For TiTa (Cmmm), the biaxial strain in the (001) plane is varied until the mean nearest-neighbour distance reaches 2.76 Å within 0.01 Å. Each run is a PBEsol calculation in VASP 6.6.1. Results are available for 0, +1, +2 and +3 %, and nowhere in between.

At 0 %, the starting run gives 2.81 Å. Starting from an end of the range produced a value that was too high, so all remaining candidates lie on one side. Next in line is +2 %, with a result of 2.78 Å.

A straight line through the last two runs reaches the target at about +3.3 %. The nearest available setting is +3 %, which gives 2.76 Å. With the target of 2.76 Å met within the tolerance, the search ends.